**Finding the biaxial strain in the (001) plane for a target maximum atomic spin moment in FeCo (Cmmm)**

For FeCo (Cmmm), the maximum atomic spin moment depends on the biaxial strain in the (001) plane. This search finds the biaxial strain in the (001) plane that gives a maximum atomic spin moment of 2.523 μB, within 0.006 μB. The calculations are done with PBEsol in VASP 6.6.1. Calculations are restricted to the settings -3, -2, -1 and 0 %.

At 0 %, the first run gives 2.548 μB.

An extreme setting was used first. Its result is too high. This leaves the settings on one side only. The workflow selects -1 % from them and obtains 2.519 μB. The target of 2.523 μB is reached within the tolerance. The search stops after two runs.